Selecting from crystals of three elements by minimum direct gap

The search covers 10 crystals of three elements and looks for a minimum direct gap of 8.912 eV, allowing 0.200 eV. Candidates are calculated singly with PBE0, using the unnamed code. The geometries entering the workflow had already been relaxed using PBEsol, not the method of the property calculations.

For all candidates the mean atomic mass is known in advance, as the following table shows.

```
candidate  structure  mean atomic mass (u)
Ca2GeO4       P2_1/c                  31.0
Sc3AlN4         R-3m                  27.2
Mg2SeS          R-3m                  39.9
HfSnO4        P4/mmm                  60.2
Al2TeC           R3m                  48.4
Si4PbC5        I-4m2                  38.0
Sc4AlN5         R-3m                  27.7
In7AsP6           Cm                  76.0
H4NF          P6_3mc                   6.2
RbCd4P3         R-3m                  78.5
```

Since, among crystals of three elements, the minimum direct gap has mostly been smaller where the mean atomic mass is higher, the workflow takes this into account when choosing the next candidate.

For Mg2SeS, the first crystal calculated, the minimum direct gap is 4.467 eV.

The result falls short of the target, so the search moves to H4NF, whose mean atomic mass of 6.2 u is lower. It gives 8.952 eV.

This crystal is therefore the one the search was looking for, and the search ends after two runs.